For Ba3SrNb2O9 (P6_3/mmc), I'm looking for the biaxial strain in the (0001) plane that gives a mean nearest-neighbour distance of 2.1752 Å ± 0.0004 Å, using PET-OMat-S+D3(BJ) in UPET. Calculations were possible at -2.25, -1.5, -0.75 and 0 %, and at no other settings.

First run at 0 %: 2.1785 Å.

Stretching a crystal usually moves its atoms apart. Given that the value is too high, -1.5 % is the sensible next setting, and it gives 2.1724 Å.

The last two runs, joined by a straight line, hit the target at roughly -0.81 %. -0.75 % is the nearest setting I can use, and it gives 2.1754 Å.

That meets the target of 2.1752 Å within the tolerance. The search is finished.